Finding the pressure that gives YIn3 (Cu3Au type) a target phonon-limited resistivity at 300 K

For YIn3 (Cu3Au type), I searched for the pressure that brings the phonon-limited resistivity at 300 K to 10.74 μΩ cm ± 0.10 μΩ cm. All runs used PBEsol in the unnamed plane-wave code. In this setup, runs are possible only at 0, 2, 4, 6 and 8 GPa.

The first run, at 0 GPa, gave 12.63 μΩ cm.

Because the first result was too high at the extreme setting, only one side of the range is left to search. I took 2 GPa next and obtained 11.59 μΩ cm.

The linear estimate from the two latest runs is 3.6 GPa. Taking the nearest setting, 4 GPa, I obtained 10.80 μΩ cm.

The result lies within the tolerance of the target, so no further runs are needed.